Here the search runs over 10 crystals that contain niobium. The aim is a Young's modulus of 173.67 GPa, within 10.00 GPa, and each candidate is calculated separately with PBE in the unnamed code.

Earlier calculations give the volume per atom of every candidate. These values are collected in the following table.

| candidate | structure | volume per atom (Å³) |
|---|---|---|
| NbC | NiAs type | 11.3 |
| Nb3Sb | Pm-3n | 18.6 |
| NbVN2 | Pmm2 | 9.8 |
| NbRuSb | half-Heusler | 19.8 |
| NbO2 | rutile | 12.0 |
| NbAg3Se4 | P-43m | 30.5 |
| TaNbN | P4/nmm | 13.2 |
| TiNbInC | P-6m2 | 15.5 |
| Ta2Nb3N5 | P-6m2 | 10.9 |
| Nb3Si | Pm-3n | 16.7 |

Earlier results for crystals that contain niobium show that those with a larger volume per atom mostly have a lower Young's modulus. This guides the choice of the next candidate. First we calculate NbO2, which gives 261.17 GPa. Too high. Following the rule of thumb, we choose TiNbInC, whose volume per atom of 15.5 Å³ is larger, and find 226.99 GPa. A straight line through the last two results puts the target at a volume per atom of about 21.0 Å³. Of the remaining candidates, NbRuSb comes nearest, at 19.8 Å³, and it gives 175.19 GPa. The result meets the target of 173.67 GPa within the tolerance, and this crystal is the one sought.